### Data on films with (100) faces: selection by surface energy

Sought: a crystal among 9 films with (100) faces whose surface energy is 0.673 J/m², within 0.030 J/m². The surface energy is obtained with SevenNet-l3i5+D3(BJ) in SevenNet, for one candidate at a time.

Values of the mean nearest-neighbour distance from earlier calculations are given below for all candidates.

```
candidate	crystal structure	film	mean nearest-neighbour distance (Å)
MgZnF4(100)	Cmmm	10.1 Å	1.991
MgGeO3(100)	C2/m	21.3 Å	1.873
Ga2O3(100)	C2/m	17.9 Å	1.877
AlGaO3(100)	C2/m	11.8 Å	1.814
RbTlO(100)	P4/nmm	7.6 Å	2.372
Mg4NiO5(100)	C2/m	12.8 Å	2.011
ZrSi3O8(100)	Cmmm	9.1 Å	1.776
Na3Ag2Cl5(100)	C2/m	5.7 Å	2.524
Mg3Se2S(100)	I-4m2	8.3 Å	2.468
```

Earlier results for films with (100) faces show that those with a larger mean nearest-neighbour distance mostly have a lower surface energy. This was used to guide the choice of candidates.

First, Mg4NiO5(100) is calculated, giving a surface energy of 3.360 J/m². Since the value is too high, a candidate with a larger mean nearest-neighbour distance is chosen. Na3Ag2Cl5(100) (2.524 Å) gives 0.575 J/m². A straight line through the last two results puts the target at a mean nearest-neighbour distance of about 2.506 Å. Of the remaining candidates, Mg3Se2S(100) comes closest with 2.468 Å, and it gives 0.702 J/m². The target 0.673 J/m² is thereby met, so this crystal was taken as the one looked for.